### Screening crystals of space group P2_1/m by bulk modulus

The target is a bulk modulus of 241.43 GPa, with a tolerance of 7.00 GPa. There are 11 crystals of space group P2_1/m to choose from. Each bulk modulus comes from a PET-OMat-S calculation in UPET.

Each candidate has a known volume per atom from previous calculations. The table shows these values.

```
candidate	volume per atom (Å³)
Hf2VC3	11.35
TlGeI3	42.22
Ag3PbP7	22.00
CuAg2Sn	17.87
NiIrGe2	15.04
ZrTaSi2	16.44
WMoSi4	13.62
Ni3Si2Ge	12.15
Ni2SiGe	12.89
MgSb2	27.31
TiIrSi2	14.41
```

Earlier results for crystals of space group P2_1/m show a trend. Those with a larger volume per atom mostly have a lower bulk modulus. This trend guides the choice of candidates.

1. For Ni3Si2Ge, the first candidate, the bulk modulus is 156.78 GPa.
2. The value falls short of the target. The search moves to a smaller volume per atom. Hf2VC3 has 11.35 Å³ and gives 244.50 GPa.

This crystal meets the target. No further candidates were checked.